Among 13 crystals of four elements, I looked for one with a formation energy of -1.7792 eV/atom to within 0.0600 eV/atom, running LDA in GPAW on one candidate after the other.

Every candidate has a known mean atomic mass, shown in the following table.

| candidate | structure | mean atomic mass (u) |
|---|---|---|
| Al2In2As3P | Pm | 67.42 |
| Sn2Pb2SeS3 | Fmm2 | 103.37 |
| BeCdSeS | P3m1 | 58.11 |
| YScGa10Pt2 | Pmmm | 87.23 |
| VSn4SeS9 | P3m1 | 59.55 |
| NiPdSeO | R3m | 65.02 |
| TiTaAlRu | P4mm | 89.22 |
| TiSn4SeS9 | P3m1 | 59.35 |
| Hf2NbMoN4 | P3m1 | 75.23 |
| Ba2SrTi3O9 | P-3m1 | 43.32 |
| MgZn2CdO4 | I4/mmm | 41.43 |
| Al3GaTe2Se2 | P3m1 | 70.48 |
| NaAg2BiS4 | I-42m | 71.99 |

Among crystals of four elements, a higher mean atomic mass has mostly gone with a higher formation energy in earlier results, so the next candidate is chosen accordingly.

First up is VSn4SeS9. Its formation energy comes out at -0.5556 eV/atom. To bring the value down, the next candidate has a lower mean atomic mass: MgZn2CdO4 (41.43 u). The result is -1.8019 eV/atom. That is within the tolerance, so this crystal is the one being looked for.